A search over strain along [11-20] under uniaxial stress for a target volume per atom in NbB2 (P6/mmm)

We want to find the strain along [11-20] under uniaxial stress at which NbB2 (P6/mmm) has a volume per atom of 9.14 Å³, to within 0.01 Å³. The calculations are done with PBEsol in VASP. Each run must use one of the settings -2, -1, 0, +1 and +2 %. Other settings are not available.

At 0 %, the first calculation gives 9.09 Å³. Known from physics: stretching a crystal usually gives it more volume. With the current value too low, the search moves to +1 % and obtains 9.14 Å³. Since this value is within the tolerance, we stop here, after two runs.